Using VASP with rSCAN, I determine which of 13 crystals that contain cadmium has a band gap of 1.5 eV, to within 0.1 eV, by calculating one candidate after another. The candidates and their known mean atomic masses:

```
candidate	structure	mean atomic mass (u)
CdHgTeSe	P3m1	129.9
CdPt3O6	Cmmm	79.4
ZnCdTeSe	P3m1	96.1
CdS2	Pa-3	58.8
CdSe2	Pa-3	90.1
CdSnO3	R-3	55.8
CdHgSeS	P3m1	106.0
CdS	P6_3mc	72.2
ZnCdO2	P3m1	52.4
ZnCd2F6	P-3m1	44.9
CdTe2	Pa-3	122.5
CdPbTe2	P3m1	143.7
Cd2TeSe	Amm2	107.8
```

Guide for the search: among crystals that contain cadmium, earlier results show that a higher mean atomic mass mostly comes with a smaller band gap.

I start with CdHgSeS. Its band gap comes out as 0.2 eV. Too low. The next candidate has a lower mean atomic mass: CdS2 (58.8 u). The result is 1.6 eV. The result is close enough to 1.5 eV, so this crystal is my answer.